Out of 13 crystals that contain lithium, I looked for one with a formation energy of −1.4314 eV/atom, within 0.1000 eV/atom. Each candidate was calculated in turn using PBE in Quantum ESPRESSO. Earlier calculations give the volume per atom for every candidate, as shown in the following table.

```json
[
  {"candidate": "LiAgSi2B2 (P-3m1)", "volume per atom (Å³)": 13.602},
  {"candidate": "LiCl (zinc blende)", "volume per atom (Å³)": 21.010},
  {"candidate": "Rb2LiOs2O6 (R-3)", "volume per atom (Å³)": 15.147},
  {"candidate": "LiAg3O2 (Ibam)", "volume per atom (Å³)": 14.534},
  {"candidate": "LiTi2AlO6 (Pmm2)", "volume per atom (Å³)": 13.402},
  {"candidate": "LiNbO3 (C2/c)", "volume per atom (Å³)": 12.372},
  {"candidate": "Li3As (P6/mmm)", "volume per atom (Å³)": 21.724},
  {"candidate": "LiZnSn2 (P-3m1)", "volume per atom (Å³)": 22.676},
  {"candidate": "NaLiI6O16 (P-4)", "volume per atom (Å³)": 16.392},
  {"candidate": "LiAgF2 (P6_3/mmc)", "volume per atom (Å³)": 11.520},
  {"candidate": "LiAsSe2 (Cc)", "volume per atom (Å³)": 22.641},
  {"candidate": "NaLiSc2Se4 (P4/mmm)", "volume per atom (Å³)": 21.139},
  {"candidate": "LiNbO3 (R-3c)", "volume per atom (Å³)": 10.867}
]
```

For crystals that contain lithium, earlier results suggest that a larger volume per atom usually goes with a higher formation energy. This trend helped to decide which candidate to try next.

First, LiAsSe2 was calculated, and the result is −0.5602 eV/atom.

Since the result is too high, I moved to LiCl, whose volume per atom is smaller at 21.010 Å³, and this gives −1.8833 eV/atom.

The last two results give a linear estimate of about 21.567 Å³ for the volume per atom. Among those left, Li3As comes nearest at 21.724 Å³, and its result is −0.6109 eV/atom.

Based on a straight line through the last two results, the volume per atom needed is about 21.264 Å³. The closest remaining candidate is NaLiSc2Se4 (21.139 Å³), giving −1.4296 eV/atom.

The result is within the tolerance of the target, which means this is the crystal being looked for. The search took four runs.